A search over crystals of space group P-6m2 for a given longitudinal speed of sound

Which of these 13 crystals of space group P-6m2 has a longitudinal speed of sound of 4.9 km/s, within 0.2 km/s? To find out, I calculate the longitudinal speed of sound for one candidate at a time with r2SCAN in the unnamed plane-wave code. For reference, these are the volumes per atom of the candidates, known from earlier calculations:

```
candidate  volume per atom (Å³)
TiNbAlC                  14.145
TiCo6Mo                  11.134
AlGaIn2O6                11.189
Ta4NbN5                  10.787
TaW2C3                   10.743
ThLuAl6                  20.011
TiNb2CN2                 10.718
ZrNb3N4                  10.958
K2ZnCdP2                 26.148
HfWN2                    10.954
Mo2GeC                   12.923
LaPtSb                   25.609
Ta4NbC5                  11.518
```

The choice was guided by earlier results for crystals of space group P-6m2, where those with a larger volume per atom mostly had a lower longitudinal speed of sound.

Starting with Ta4NbN5, the result was 7.1 km/s. Since the result is above the target, I moved to a larger volume per atom and took ThLuAl6 (20.011 Å³), which gave 5.0 km/s. That matches the target of 4.9 km/s within the tolerance, so this is the crystal I was looking for. It took two runs to find it.